Finding a crystal with a given band gap among crystals of 5 elements

Aim of this series: pick out, from 11 crystals of 5 elements, a crystal with a band gap of 2.69 eV within 0.10 eV, calculating one candidate at a time with PW91 in SIESTA 5.4.2. Earlier calculations had given the mean nearest-neighbour distance for every candidate. These values are listed below.

| candidate | mean nearest-neighbour distance (Å) |
|---|---|
| BaSrH3NO6 (P-6) | 1.38 |
| KScHfSnO6 (Pm) | 2.09 |
| Co2Ni4PtIrSi8 (Cm) | 2.32 |
| PdPtIr2Si2Ge2 (Pm) | 2.44 |
| BaSrHfTiO6 (Cm) | 2.17 |
| SrHfTiSnO6 (Pmm2) | 2.06 |
| SrCaHfTiO6 (Pmm2) | 2.05 |
| SrCaScVO6 (I-4) | 2.04 |
| SrHfTiPbO6 (Pmm2) | 2.09 |
| Pd2PtIrSi2Ge2 (Pm) | 2.46 |
| ZnCu2SnSe2S2 (P-4) | 2.38 |

Guide for the choice: in earlier results for crystals of 5 elements, those with a larger mean nearest-neighbour distance mostly had a smaller band gap.

The first crystal calculated was BaSrHfTiO6, with a result of 2.40 eV. Too low, so a crystal with a smaller mean nearest-neighbour distance was taken next: KScHfSnO6 (mean nearest-neighbour distance 2.09 Å). It gave 2.37 eV. The result for KScHfSnO6 moved away from the target, against the rule of thumb, so the mean nearest-neighbour distance was not all that counted. The search went on. Since the value was too low, the next candidate needed a smaller mean nearest-neighbour distance. SrCaScVO6, at 2.04 Å, was run and gave 1.52 eV. For SrCaScVO6, the result moved away from the target, against the expected trend. The mean nearest-neighbour distance alone did not settle it. The search was continued. Since the value was too low, the next candidate needed a smaller mean nearest-neighbour distance. BaSrH3NO6, at 1.38 Å, was run and gave 2.65 eV. Its result lay within the tolerance, so this was the crystal looked for. The search ended after four runs.